Problem: at which uniaxial strain along z does the shortest interatomic distance of ZnGeP2 (chalcopyrite) reach 2.343 Å, to within 0.001 Å? We answer this with PBE calculations in the unnamed plane-wave code. Keep in mind that calculations are available only at -3, -2.25, -1.5 and 0 %, so the answer has to be one of these settings.

Starting at 0 %, we find 2.360 Å. So far the result is too high. Recall that stretching a crystal usually moves its atoms apart. Following that, we try -1.5 % next and obtain 2.348 Å. A straight line through the last two runs reaches the target at about -2.12 %. The nearest available setting is -2.25 %, which gives 2.342 Å. The result lies within the tolerance, and we are done.

Below, the runs described above are listed in the order in which they were carried out.

| strain (%) | shortest distance (Å) |
|---|---|
| 0 | 2.360 |
| -1.5 | 2.348 |
| -2.25 | 2.342 |